### Crystals that contain antimony: a search by minimum direct gap

Here we have 15 crystals that contain antimony, and we look for one with a minimum direct gap of 0.823 eV, within 0.020 eV. The minimum direct gap is calculated for one candidate at a time with LDA in SIESTA. Keep in mind that the structures were first relaxed with rev-vdW-DF2, and only then were the values calculated with another method.

For every candidate, the mean atomic mass is known in advance:

```
candidate           mean atomic mass (u)
Sb2Se3 (Pnma)                         96
ScGe2SbSe5 (P3m1)                     79
ScGe2SbTe5 (P3m1)                    106
GeBiSb3Te7 (P3m1)                    128
AlGe2SbS5 (P3m1)                      50
ScGe2SbS5 (P3m1)                      52
GeSb2Se4 (R3m)                        90
GeBiSbTe4 (R3m)                      131
Mg2Sb2O5 (P-3m1)                      41
GeBiSbTe4 (P2_1/m)                   131
B2SbN3 (C2/m)                         31
Sb4Te3S3 (Cm)                         97
GeBi2Sb2Te7 (P3m1)                   136
Ge2BiSb3Te8 (Pm)                     124
GeBiSbSe4 (R3m)                      103
```

To choose well, we use what earlier results show for crystals that contain antimony, namely that a higher mean atomic mass mostly comes with a smaller minimum direct gap.

First we calculate Sb2Se3 and get a minimum direct gap of 0.791 eV.

The value is below the target. We move to a lower mean atomic mass and pick ScGe2SbSe5, with 79 u, which gives 0.700 eV.

The value for ScGe2SbSe5 went the wrong way, even though its mean atomic mass suggested otherwise. So the mean atomic mass is not all that counts, and we continue. Since the result is too low, the next candidate should have a lower mean atomic mass. We take ScGe2SbS5 (52 u) and get 0.829 eV.

This crystal matches the target of 0.823 eV, so we are done after three runs.